The question was which of these 13 crystals that contain lithium has a Young's modulus of 25.3 GPa, give or take 6.0 GPa. I ran the candidates one by one with MACE-MPA-0 in MACE.

From earlier calculations, the candidates have the following volumes per atom.

| candidate | structure | volume per atom (Å³) |
|---|---|---|
| Li9SbAs2 | Immm | 15.55 |
| Ca3Li3CdPb | R-3m | 28.02 |
| NaLiNi2O4 | P2/m | 9.26 |
| LiTa2AgO6 | R32 | 11.80 |
| Li2Ga2TeS3 | C2 | 22.80 |
| Li4ZrHfO6 | C2 | 10.31 |
| LiTiSnBiO6 | R3 | 12.38 |
| LiLaSn2O6 | P4/mmm | 13.48 |
| LiCo2Sn | Heusler | 13.23 |
| Li12IBr2Cl9 | C2/m | 18.73 |
| CsLiTa2O6 | R3m | 13.76 |
| Li6FePb2 | P-62m | 19.52 |
| Ba2LiBrO6 | Fm-3m | 13.59 |

For crystals that contain lithium, earlier results show a clear trend. A larger volume per atom usually means a lower Young's modulus. So I picked candidates with that in mind.

First up was Li12IBr2Cl9. The result was 43.5 GPa. The result was above the target. So I went to a larger volume per atom and chose Li6FePb2 (19.52 Å³). That gave 23.5 GPa. That matches 25.3 GPa within the tolerance. This is the one. It took two runs.